A target ionisation energy among films that contain phosphorus

The candidates are 13 films that contain phosphorus. The goal is an ionisation energy of 5.45 eV, within 0.06 eV. Each candidate is calculated separately with PBE in SIESTA 5.4.2.

Each candidate has a band gap from earlier calculations. These values are collected in the following table.

| candidate | crystal structure | film | band gap (eV) |
|---|---|---|---|
| GaP(11-20) | wurtzite | 3.9 Å | 2.01 |
| In5As4P(100) | I-4m2 | 6.5 Å | 0.59 |
| AlGaInP3(11-20) | P3m1 | 4.0 Å | 2.08 |
| Ga2SbP(11-20) | P3m1 | 8.3 Å | 1.13 |
| Al4Sb2AsP(11-20) | R3m | 10.5 Å | 0.57 |
| Al3GaSb2P2(11-20) | R3m | 8.3 Å | 0.95 |
| In3SbP2(11-20) | P3m1 | 8.7 Å | 0.98 |
| Al2InP3(11-20) | P3m1 | 8.0 Å | 1.46 |
| SrCdPbP2(0001) | – | 15 Å, Pb at the surface | 0.38 |
| AlP(10-10) | wurtzite | 6.7 Å | 1.85 |
| SrZnCdP2(0001) | – | 15 Å, Zn at the surface | 0.56 |
| ZnSnSbP(110) | – | 9 Å, P at the surface | 0.28 |
| Al2SbP(110) | – | 8 Å, Sb at the surface | 0.15 |

In earlier results for films that contain phosphorus, the band gap and the ionisation energy mostly rise together. Candidates with a larger band gap are therefore expected to have a higher ionisation energy. This guides the choice.

The search begins with AlP(10-10), which gives an ionisation energy of 5.59 eV. This result is too high. The next candidate therefore has a smaller band gap. It is Al2InP3(11-20), with a band gap of 1.46 eV. Its result is 5.48 eV. This is the crystal the search was looking for. It was found after two runs.